Calculations with PBE in the unnamed plane-wave code are used to find which of 11 films with (10-10) faces has a surface energy of 0.68 J/m² to within 0.09 J/m², treating one candidate at a time. Earlier calculations provide the mean nearest-neighbour distance for every candidate. These values are given in the following table.

| candidate | crystal structure | film | mean nearest-neighbour distance (Å) |
|---|---|---|---|
| In6Sb3AsP2(10-10) | P31m | 13.4 Å | 2.655 |
| CdTe(10-10) | wurtzite | 12.1 Å | 2.813 |
| Zr3VRu3Si2(10-10) | P-62m | 17.2 Å | 2.595 |
| NiMoP2(10-10) | P6_3/mmc | 14.5 Å | 2.324 |
| PtBi2(10-10) | P31m | 5.8 Å | 2.721 |
| VMoN2(10-10) | P6_3/mmc | 12.1 Å | 2.066 |
| CuAu5Sn6(10-10) | P-3m1 | 3.8 Å | 2.734 |
| AlGa5N6(10-10) | P31m | 9.6 Å | 1.901 |
| GaAs(10-10) | wurtzite | 14.0 Å | 2.459 |
| MgZn3Cd2O6(10-10) | P31m | 10.2 Å | 1.986 |
| KBiS2(10-10) | R-3m | 3.6 Å | 2.707 |

Among films with (10-10) faces, earlier results indicate that a larger mean nearest-neighbour distance mostly goes with a lower surface energy. The search uses this as a guide.

The search starts with CuAu5Sn6(10-10), for which the calculation gives 0.46 J/m². Since the value falls short of the target, the next candidate should have a smaller mean nearest-neighbour distance. The calculation for Zr3VRu3Si2(10-10), whose mean nearest-neighbour distance is 2.595 Å, gives 2.54 J/m². A linear estimate through the last two points indicates a mean nearest-neighbour distance of about 2.719 Å for the target. The remaining candidate nearest to this is PtBi2(10-10), at 2.721 Å, which gives 0.63 J/m². The result matches the target of 0.68 J/m² within the tolerance, so this crystal is the one sought, found after three runs.